Calculations with MACE-MPA-0, performed in MACE 0.3.16, are used to locate the biaxial strain in the (001) plane at which GaP (zinc blende) has a mean nearest-neighbour distance of 2.394 Å, within 0.001 Å. Calculations are available only at the following settings: -1.2, 0, +1.2 and +2.4 %.

The search begins at 0 %, where the result is 2.385 Å.

It is well established that stretching a crystal usually moves its atoms apart. As the current result was too low, the setting +2.4 % was the sensible next choice, and it returned 2.404 Å.

The two latest results, joined by a straight line, suggest about +1.1 %. At +1.2 %, the closest available value, the calculation gives 2.394 Å.

With this result inside the tolerance, the search is complete after three runs.